For Si5GeC6 (P3m1) we ask which biaxial strain in the (0001) plane gives a band gap of 1.66 eV within 0.03 eV. The answer comes from a series of PBEsol calculations carried out in GPAW 26.7.0. We can only run the calculation at the following settings: -4.5, -3, -1.5 and 0 %.

At −1.5 %, the starting point, the result is 1.54 eV. The value is below the target, but one run does not show the direction. So we try −4.5 %, which gives 1.13 eV.

Fitting a straight line through the last two results gives about −0.6 %. The next run is at 0 %, as close as we can get, and it gives 1.65 eV. That is within the tolerance, and the search ends here.